## Searching crystals of space group C2/m for a target minimum direct gap

The question here is which of 9 crystals of space group C2/m has a minimum direct gap of 2.9 eV, within 0.1 eV. We calculate the minimum direct gap one candidate at a time, with r2SCAN in VASP.

From earlier calculations, the volume per atom of every candidate is already known:

| candidate | volume per atom (Å³) |
|---|---|
| Y2Si2O7 | 13.0 |
| LaAlAg2O4 | 14.9 |
| TiPtSn2Se8 | 25.4 |
| Cd2GeSn2O8 | 13.7 |
| HfTiGe2O8 | 10.4 |
| HfPtSn2Se8 | 26.0 |
| ZrPtSn2Se8 | 26.2 |
| La2YCu3O6 | 17.1 |
| Sn2Pb3S5 | 25.8 |

For crystals of space group C2/m, earlier calculations suggest that as volume per atom rises, minimum direct gap tends to fall. The choice of the next candidate follows this trend. To begin, we calculate ZrPtSn2Se8 and obtain 0.5 eV. That is too low, so we move to a crystal with a smaller volume per atom: La2YCu3O6, at 17.1 Å³. It gives 2.9 eV. This is the crystal we were looking for, and the search ends here.